### PbTiO3 (cubic perovskite): control of the maximum zone-centre phonon frequency without LO shift by variation of the pressure

The pressure at which the maximum zone-centre phonon frequency without LO shift of PbTiO3 (cubic perovskite) reaches 502.2 cm⁻¹, within 2.0 cm⁻¹, is determined from calculations with PBE in Quantum ESPRESSO. Runs are possible at 0, 2.5, 5 and 7.5 GPa only, and no other settings were considered.

Starting at 0 GPa, the calculation yields 462.6 cm⁻¹. A value that was too low was obtained at the extreme setting used first, so that only one side of the range was left to be searched. The calculation with 2.5 GPa gave 475.4 cm⁻¹. Assuming a linear dependence between the last two points, the target would be reached at about 7.7 GPa. At 7.5 GPa, the nearest setting available, 502.0 cm⁻¹ is obtained. The target value, 502.2 cm⁻¹, is thus reached within the tolerance, and the search was stopped.